**Si3N4 (I-43d): search over pressure for a target lattice parameter a**

Calculations with PBEsol in VASP were used to find the pressure that brought the lattice parameter a of Si3N4 (I-43d) to 6.37 Å, within 0.01 Å. Runs were possible only at 0, 3, 6 and 12 GPa.

The series began at 0 GPa, with a result of 6.46 Å. Result too high. Because pressure usually shortens the lattice parameters, the search moved to 3 GPa, which returned 6.43 Å. The last step went the right way but not far enough, so the next run was at 6 GPa, further on. It gave 6.41 Å. Fitting a straight line to the last two runs gave about 12.0 GPa. The closest setting on hand, 12 GPa, was run next and gave 6.37 Å. That met the target within the tolerance. The search was closed after four runs.